For TlS (I4/mcm), the pressure giving a lattice parameter a of 7.3240 Å, within 0.0300 Å, is located through r2SCAN calculations in VASP. Runs are possible only at 0, 2, 4 and 8 GPa.

A first calculation at 0 GPa yields 7.8743 Å. The value is too high. Since pressure usually shortens the lattice parameters, the next run uses 2 GPa, which gives 7.6864 Å.

A linear estimate from the last two runs puts the target at about 5.9 GPa. The run at 4 GPa, the closest setting, gives 7.5455 Å. A straight-line estimate gives about 7.1 GPa. The nearest setting, 8 GPa, yields 7.3376 Å. With this result inside the tolerance, the search ends. It took four runs.

For reference, the runs described above are tabulated below in chronological order.

```
pressure (GPa)	a (Å)
0	7.8743
2	7.6864
4	7.5455
8	7.3376
```